Which of 11 crystals of space group Pmma reaches a mean nearest-neighbour distance of 2.096 Å, within 0.040 Å? We compute candidates one by one using PBE in SIESTA.

Each candidate comes with a known mean atomic mass, as follows:

```
candidate  mean atomic mass (u)
SiGe                      50.36
InCu3O2                   56.24
SiSn                      73.40
IrMo                     144.09
VWO5                      44.97
ZrTaSi4                   64.09
PtMo                     145.52
TaWO5                     63.54
TaWSi4                    79.52
MgPb                     115.75
AuTe2I                   144.77
```

Earlier results for crystals of space group Pmma show that those with a higher mean atomic mass mostly have a larger mean nearest-neighbour distance. This guides the choice of candidates. AuTe2I goes first, with a mean nearest-neighbour distance of 2.932 Å. The result lies above the target. Next is ZrTaSi4, whose mean atomic mass is lower (64.09 u), and it yields 2.566 Å. Above target, so a lower mean atomic mass is next: VWO5 (44.97 u) gives 1.893 Å. A straight line through the last two results puts the target at a mean atomic mass of about 50.74 u. Of the candidates left, SiGe comes nearest (50.36 u) and gives 2.422 Å. The search ends with no match after four runs. Judging by the results and the guiding rule, the wanted mean atomic mass lies between 44.97 u and 50.36 u, but the untried candidates offer nothing there. The best result remains 1.893 Å for VWO5.